Here the goal is a mean nearest-neighbour distance of 1.757 Å for B2PN (P-4m2), to within 0.001 Å, by adjusting the strain along [001] under uniaxial stress. I did the calculations with optB88-vdW in SIESTA 5.4.2. My runs are limited to 0, +1.5, +3 and +4.5 %, with nothing in between.

At 0 % the first calculation gives 1.753 Å. So far the value is too low. We know that stretching a crystal usually moves its atoms apart, so the next setting I tried was +1.5 %. It gave 1.757 Å. That meets the target within the tolerance, after two runs.